Here the task is to tune the share of Si replaced by C until the volume per atom of SiO2 (P3_121) is 9.01 Å³, within 0.30 Å³. The runs are done with MACE-MPA-0+D3(BJ) in MACE. The available runs cover 0, 33.3, 66.7 and 100 %, and no other settings.

The first run, at 33.3 %, gives 10.46 Å³. This value is above the target. With only one point, the direction is not yet clear, so we try 100 % next and get 7.29 Å³. Fitting a straight line through the last two runs gives about 64 % for the target. The next run is therefore at 66.7 %, the nearest available setting, and gives 8.84 Å³. We are within the tolerance now, so the search stops here after three runs.

All runs so far are summarised below, listed in the order in which they were made.

| share replaced (%) | volume per atom (Å³) |
|---|---|
| 33.3 | 10.46 |
| 100 | 7.29 |
| 66.7 | 8.84 |